**Finding the strain along [001] under uniaxial stress at which GeO2 (rutile) reaches the wanted minimum direct gap**

Using LDA in Quantum ESPRESSO 7.5, I looked for the strain along [001] under uniaxial stress that brings the minimum direct gap of GeO2 (rutile) to 1.682 eV, to within 0.020 eV. The structures used here come from an earlier relaxation with PBEsol, not with the method used for these values. I should say that runs are possible at -1.5, -0.75, 0, +0.75 and +1.5 % and at nothing in between.

The first setting tried was 0 %, and it gave 1.522 eV. That is too low, and from one run alone it isn't clear which way to go, so the second run was at +0.75 %. It gave 1.443 eV. Going by a straight line through the last two points, the target should be reached near −1.52 %. The nearest available setting, −1.5 %, gave 1.684 eV. That meets the target within the tolerance, so there was no need to go further. In all, the search used three runs.